Calculations with HSE06 in the unnamed code are used to search 14 crystals that contain silver for one with a maximum zone-centre phonon frequency without LO shift of 143 cm⁻¹, within 10 cm⁻¹. Only one candidate is calculated at a time. The table below lists the mean nearest-neighbour distance of the candidates, taken from earlier calculations.

| candidate | structure | mean nearest-neighbour distance (Å) |
|---|---|---|
| Y3Zn2Ag | P4/mmm | 3.1105 |
| Cu4AgSn | C2 | 2.6313 |
| SrCuAgGe2 | I-4m2 | 2.6963 |
| Al2Ag2SeS3 | C2 | 2.3546 |
| SrGa2Ag3 | P6/mmm | 2.8483 |
| Zn2GaAgSe4 | I-42m | 2.4624 |
| AgRu | CsCl type | 2.6988 |
| CuAg | WC type | 2.7657 |
| Zr3Ag | I4/mmm | 3.0440 |
| MgAg2GeSe4 | I-4 | 2.4745 |
| CdCuAgSiS4 | I-4 | 2.2688 |
| Al4Co2AgRu | I4/mmm | 2.4678 |
| CoCuAgSn | Pmmm | 2.6324 |
| NaCdAgSiS4 | I-4 | 2.3160 |

The selection is guided by earlier results for crystals that contain silver, in which a larger mean nearest-neighbour distance mostly accompanies a lower maximum zone-centre phonon frequency without LO shift.

A first calculation is made for CoCuAgSn, giving 208 cm⁻¹. This is too high, so a crystal with a larger mean nearest-neighbour distance is taken next: CuAg, whose mean nearest-neighbour distance is 2.7657 Å. It gives 184 cm⁻¹. If the last two results are joined by a straight line, the target corresponds to a mean nearest-neighbour distance of roughly 2.9934 Å. Among those not yet calculated, Zr3Ag (3.0440 Å) is nearest, and the result is 190 cm⁻¹. The rule of thumb is not followed by Zr3Ag, whose result lies further from the target. Factors other than the mean nearest-neighbour distance must therefore play a part, and the search is continued. As the result is too high, Y3Zn2Ag is taken next, its mean nearest-neighbour distance of 3.1105 Å being larger. The calculation gives 148 cm⁻¹. The search is concluded here, as this crystal gives the required value.